At which biaxial strain in the (0001) plane does YGaN2 (P3m1) have a band gap of 0.923 eV, to within 0.008 eV? Calculations with PBE in VASP 6.6.1 are used to answer this. At present, the calculations can be carried out at -3, -2, -1 and 0 % only.

At -3 %, the first result is 1.014 eV. Starting from an end setting gave a result that is too high. The search therefore proceeds in the one direction left open, to -1 %, where the result is 0.919 eV. Here the result falls within the tolerance around the target 0.923 eV, and the search ends.